We search for the strain along [001] under uniaxial stress at which the density of In2Co (Fddd) reaches 8.704 g/cm³ within 0.007 g/cm³, computing each run with MACE-MPA-0 in MACE. We restrict the calculations to the settings -1.5, -0.75, 0, +0.75 and +1.5 %, since the setup admits no others.

The first run, at 0 %, gives 8.666 g/cm³. So far the value is too low. We know that stretching a crystal usually lowers its density. The next run therefore uses -0.75 % and returns 8.702 g/cm³. This lies within the tolerance, and the search ends after two runs.